**Looking through crystals that contain arsenic for a crystal with a given minimum direct gap**

Using VASP 6.6.1 with G0W0@PBE, we go through 15 crystals that contain arsenic, one at a time, to find a minimum direct gap of 2.6 eV within 0.1 eV. Before these calculations, all structures had been relaxed with PBE. The table below gives the known mean atomic mass of each candidate.

```
candidate              mean atomic mass (u)
NaAsF6 (R-3)                          26.49
AlGa3As3P (Amm2)                      61.49
AlBAs2 (P-4m2)                        46.91
Al3SbAsP (Imm2)                       51.43
Al3SbAsP (Cm)                         51.43
BaLiAs (P-6m2)                        73.06
Al3InAs2P2 (Pm)                       50.94
Al3Ga3AsP5 (P1)                       43.33
Tl3AsSe2S (Cm)                       125.44
Ga4As3P (I-42m)                       66.83
KTiAsCl2 (P-6m2)                      46.56
Al3AsP2 (P3m1)                        36.30
Ga4AsP3 (P-43m)                       55.84
LiZnAs (half-Heusler)                 49.08
Al3As2P (I-4m2)                       43.63
```

In earlier results for crystals that contain arsenic, mean atomic mass and minimum direct gap mostly move in opposite directions: a higher mean atomic mass tends to mean a smaller minimum direct gap. Our first calculation is for AlBAs2, and it gives a minimum direct gap of 1.4 eV. The value falls short, so we look for a lower mean atomic mass. Al3AsP2 has 36.30 u and gives 2.6 eV. This is close enough, so the search ends with this crystal after two runs.